For RbSbF6 (R-3), the thickness of a film with (11-20) faces is varied until the minimum direct gap lies within 0.010 eV of 5.092 eV. The minimum direct gap at each setting is calculated with PBEsol in the unnamed plane-wave code. Runs are available only at 3.9, 7.7, 11.6 and 15.5 Å.

A first calculation at 3.9 Å yields 5.658 eV. A run at one limit of the range gave a value that is too high. The search can only move inward from there. Next comes 7.7 Å, with a result of 5.333 eV. The change was in the right direction but too small. Going further, to 15.5 Å, gives 5.089 eV. The search is complete after three runs, since this value is within the tolerance.